Among 12 crystals of space group R3m, we look for one with a shear modulus of 16.49 GPa, within 1.00 GPa. Each candidate is calculated in turn, using r2SCAN in GPAW 26.7.0.

The following table collects the mean nearest-neighbour distance of the candidates, as found in earlier calculations.

```
candidate	mean nearest-neighbour distance (Å)
Li3NbTe3Se	2.552
Cd2SeS	2.570
GaAlAs2	2.459
NbAu3Te3Se	2.619
ZnCdSe2	2.499
ZnAlPSe	2.370
Cd2TeSe	2.698
NbCu3Te3Se	2.510
NbAg3Te3Se	2.617
GaAlSb2	2.658
ZnAlSbSe	2.512
AlCdAsSe	2.484
```

In earlier results for crystals of space group R3m, candidates with a larger mean nearest-neighbour distance have mostly had a lower shear modulus, which points the search in a useful direction.

1. Our first choice is ZnAlSbSe. Its shear modulus is 30.44 GPa.
2. To bring the value down, we pick NbAg3Te3Se, whose mean nearest-neighbour distance of 2.617 Å is larger. This yields 11.25 GPa.
3. A straight line through the last two results puts the target at a mean nearest-neighbour distance of about 2.588 Å. Of the candidates left, Cd2SeS comes nearest (2.570 Å), and it gives 16.26 GPa.

This result is within the tolerance of the target value, so the search stops, having needed three runs.